For ZrTiO4 (Pmn2_1), the volume per atom is to be brought to 19.543 Å³ within 0.010 Å³ by choosing the strain along [100] under uniaxial stress. Runs use rigid-ion Morse in LAMMPS. The choice is restricted to 0, +1, +2 and +3 %.

At 0 %, the first calculation gives 19.298 Å³. +2 % is tried next because the value so far is too low and stretching a crystal usually gives it more volume. The result is 19.452 Å³.

A straight line through the last two runs reaches the target at about +3.2 %. The nearest available setting, +3 %, gives 19.537 Å³. Target met. +3 % gives 19.537 Å³, after three runs in all.